# Which of the crystals of space group Cmmm has the wanted phonon-limited resistivity at 300 K

The aim is to find, among 12 crystals of space group Cmmm, one with a phonon-limited resistivity at 300 K of 15.7 μΩ cm (tolerance 2.0 μΩ cm). Each candidate is calculated in turn with r2SCAN in the unnamed plane-wave code.

The Drude plasma energy of each candidate is known from earlier calculations:

| candidate | Drude plasma energy (eV) |
|---|---|
| TaNbMo4 | 7.0 |
| V5In | 3.2 |
| TaNb | 8.7 |
| Ta5W | 7.1 |
| V5Ir | 5.2 |
| Al3RhRu2 | 6.4 |
| V5Al | 3.8 |
| V5Sn | 3.0 |
| VW | 7.2 |
| V5Ru | 6.1 |
| TaWMo4 | 6.8 |
| Cu3Ag | 8.8 |

Previous results for crystals of space group Cmmm say that a higher Drude plasma energy mostly means a lower phonon-limited resistivity at 300 K, at least within this group. The search relies on that.

The calculated phonon-limited resistivity at 300 K of Al3RhRu2, the first candidate, is 8.1 μΩ cm. Too low. Moving to a lower Drude plasma energy, I ran V5Ru (Drude plasma energy 6.1 eV) and got 15.6 μΩ cm. This crystal meets the target within the tolerance. Total: two runs.